The task is to pick out, from 12 crystals of four elements, one with a band gap of 3.1 eV within 0.1 eV. The candidates are calculated singly with rVV10 in Quantum ESPRESSO. For the geometry, we relied on structures relaxed earlier with r2SCAN.

Here is the mean atomic mass of each candidate, which we already know:

```
candidate          mean atomic mass (u)
Nb2Mo2Se3S3 (Pm)                     71
Hf2Ti2CN3 (R3m)                      63
ZrWMo2N4 (P2/m)                      65
Na3Y3Se2S4 (P-1)                     52
In4BiSbP2 (Pmm2)                    106
AlGaIn2N4 (Pm)                       48
NaYSeS (Cm)                          56
AlGaB2N4 (Cm)                        22
Na2SrGeS4 (I-42m)                    42
Ba2TaBiO6 (R-3)                      76
Sr2ScNbO6 (I4/m)                     41
AlGa2In3Sb6 (Cm)                    103
```

For crystals of four elements, past results suggest that a smaller band gap usually comes with a higher mean atomic mass. We pick candidates with that in mind. The search opens with ZrWMo2N4. Its band gap is 0.0 eV. That is too low, so we moved to a crystal with a lower mean atomic mass: AlGaB2N4, at 22 u. It gives 4.1 eV. A linear estimate from the last two results points to a mean atomic mass near 32 u. The nearest remaining candidate is Sr2ScNbO6 (41 u), which gives 3.1 eV. With that, we have found the crystal we wanted, and no further candidates need checking.